### Tuning the lattice parameter a of Al2Ga2P3N (Pm) by share of P replaced by As

At what share of P replaced by As does the lattice parameter a of Al2Ga2P3N (Pm) reach 6.43 Å, within 0.01 Å? Calculations with PBE in VASP were used to find out. Bear in mind that we can only look at 0, 33.3, 66.7 and 100 %, since those are the settings for which runs can be done here.

At 100 %, the starting point, the result is 6.63 Å. The first run sat at one end of the available settings and its value came out too high. That leaves only the settings on one side, so the next run uses 33.3 %, which gives 6.51 Å. The change went the right way but too little. Pushing on to 0 % gives 6.43 Å. This is within the tolerance of the target, so the search stops here after three runs.